The aim is to find the pressure that brings the mean nearest-neighbour distance of PtIr5W6 (Pmm2) to 2.704 Å within 0.001 Å, using PBE calculations performed in CP2K. The available runs are restricted to the settings 0, 2.5, 5 and 10 GPa.

Starting at 0 GPa, the calculation returns 2.727 Å. The last value was too high. Because pressure usually brings the atoms closer together, the search continued at 2.5 GPa, where the value is 2.721 Å. A linear estimate from the last two runs places the target near 9.6 GPa. The closest setting available, 10 GPa, yields 2.704 Å. This meets the target within the tolerance, and the search is concluded.